We sought which of 8 crystals with the rock-salt structure that contain nitrogen has a band gap of 1.029 eV, within 0.040 eV, calculating the band gap one candidate at a time with r2SCAN in Quantum ESPRESSO 7.5. All calculations were carried out on structures that had been relaxed beforehand using PBE. The previously known mean atomic masses of the candidates are collected in the following table.

```
candidate  mean atomic mass (u)
MoN                          55
ScN                          29
HfN                          96
BN                           12
TiN                          31
ZrN                          53
AlN                          20
YN                           51
```

Earlier results for crystals with the rock-salt structure that contain nitrogen show that those with a higher mean atomic mass mostly have a smaller band gap. This guides the choice among the candidates. The first candidate is ZrN, with a calculated band gap of 0.000 eV. With the result below the target, we turned to TiN, whose mean atomic mass of 31 u is lower, and found 0.000 eV. Since the result falls short of the target, we moved to a lower mean atomic mass and calculated BN (12 u), obtaining 1.030 eV. This matches the target of 1.029 eV within the tolerance, so this crystal is the one in question.